## Finding the strain along [001] under uniaxial stress that gives Al6CoRh3Ru2 (Pmmm) a target mean nearest-neighbour distance

The question is at which strain along [001] under uniaxial stress the mean nearest-neighbour distance of Al6CoRh3Ru2 (Pmmm) reaches 2.5204 Å, within 0.0020 Å. This is answered by calculations with PBE in the unnamed plane-wave code. Runs can only be performed at the following settings: -3, -2, -1 and 0 %.

The first run, at 0 %, gives 2.5583 Å.

The value so far is too high. Since stretching a crystal usually moves its atoms apart, the next run uses -1 %, which gives 2.5479 Å.

From a straight line through the two most recent results, the target should be met near -3.6 %. The run was made at -3 %, the nearest possible setting, giving 2.5211 Å.

This falls within the tolerance, so the search is complete after three runs.